This search determines the thickness of a film with (11-20) faces that brings the mean nearest-neighbour distance of CdO (wurtzite) to 2.112 Å (tolerance 0.002 Å). Each run is a PBEsol+D3 calculation in SIESTA 5.4.2. Runs are available only at 3.6, 5.4, 7.2 and 9.1 Å.

Run 1 at 9.1 Å: 2.153 Å. The starting run, at the edge of the range, returned a value above the target. This leaves settings on a single side. The run with 7.2 Å follows and yields 2.142 Å. The last step went the right way but not far enough, so the next run is at 5.4 Å. It gives 2.141 Å. The change was in the right direction but too small. Going further, to 3.6 Å, gives 2.111 Å. This is within the tolerance, and the search ends.